Search among crystals of the CsCl type that contain phosphorus for a target density

Target: density of 5.8 g/cm³ (tolerance 0.2 g/cm³). Candidates: 9 crystals of the CsCl type that contain phosphorus. Method: PBE, the unnamed code, one candidate per run. Each candidate is listed with its known mean atomic mass.

| candidate | mean atomic mass (u) |
|---|---|
| SbP | 76.37 |
| CuP | 47.26 |
| NbP | 61.94 |
| GaP | 50.35 |
| BP | 20.89 |
| AlP | 28.98 |
| MoP | 63.46 |
| BiP | 119.98 |
| InP | 72.90 |

In earlier results for crystals of the CsCl type that contain phosphorus, mean atomic mass and density mostly rise together: a higher mean atomic mass means a higher density. This informs which candidate is tried.

BiP is calculated first. Result: 8.6 g/cm³.

Since the value is above the target, InP is chosen for its lower mean atomic mass (72.90 u). Result: 5.9 g/cm³.

The result matches 5.8 g/cm³, so this crystal is the one sought. The search ends after two runs.